Choice of pressure for a target lattice parameter a of ZrVSiGe (Pmm2)

The aim is to find the pressure at which the lattice parameter a of ZrVSiGe (Pmm2) reaches 3.6495 Å, within 0.0030 Å. Calculations with PET-MAD-S 1.6 in UPET are used. Only the settings 0, 2.5, 5, 7.5 and 10 GPa are accessible to the calculations.

The run at 2.5 GPa comes first and gives 3.6359 Å. The current value is too low, and pressure usually shortens the lattice parameters. The search therefore moves to 0 GPa, which yields 3.6515 Å. This lies within the tolerance, and the search is complete.